Target: a transverse strain of −0.23 % (tolerance 0.05 %) for NiAs (NiAs type), adjusted through the strain along [0001] under uniaxial stress. Method: PBEsol, the unnamed code. Within this data set, the setting takes the values -1.5, -0.75, +0.75 and +1.5 % only.

A first run was made at −1.5 %. It gives 0.50 %.

Because a crystal that is stretched in one direction usually shrinks across it and the present value is too high, setting −0.75 % was taken next. It gave 0.25 %.

A linear estimate based on the last two runs gives about +0.69 %. Of the available settings, +0.75 % is closest. It yields −0.24 %.

This meets the target within the tolerance, so the search terminates.

All runs are summarized in the table below, in the sequence in which they were carried out.

```
strain (%)  transverse strain (%)
−1.5                         0.50
−0.75                        0.25
0.75                        −0.24
```